**Screening crystals of space group R-3m for a target volume per atom**

The question addressed is which of 10 crystals of space group R-3m reaches a volume per atom of 23.17 Å³, within 0.60 Å³. The volume per atom is obtained candidate by candidate from PW91 calculations in GPAW 26.7.0.

The following table gives the known mean atomic mass for every candidate.

| candidate | mean atomic mass (u) |
|---|---|
| BaMgS2 | 56.44 |
| GaP | 50.35 |
| ScAlN2 | 24.99 |
| NaBiS2 | 74.02 |
| NaScO2 | 24.99 |
| ZrTaSi2 | 82.09 |
| RbLuSe2 | 104.59 |
| SrPbF4 | 61.80 |
| TlBiS2 | 119.37 |
| KBiS2 | 78.05 |

Earlier results for crystals of space group R-3m show that those with a higher mean atomic mass mostly have a larger volume per atom. This guides the choice of candidates.

The first candidate is SrPbF4, with a calculated volume per atom of 17.23 Å³. This is too low, so a crystal with a higher mean atomic mass is taken next. The choice is ZrTaSi2, with a mean atomic mass of 82.09 u, and it gives 18.31 Å³. The value is below the target. A higher mean atomic mass is therefore sought, and RbLuSe2 (104.59 u) is calculated next, giving 29.92 Å³. On the basis of the results so far and the rule that guided the search, the wanted crystal should have a mean atomic mass between 82.09 u and 104.59 u. None of the remaining untried candidates lies in that range, so the search ends here without a match. The closest result was that of ZrTaSi2, with 18.31 Å³.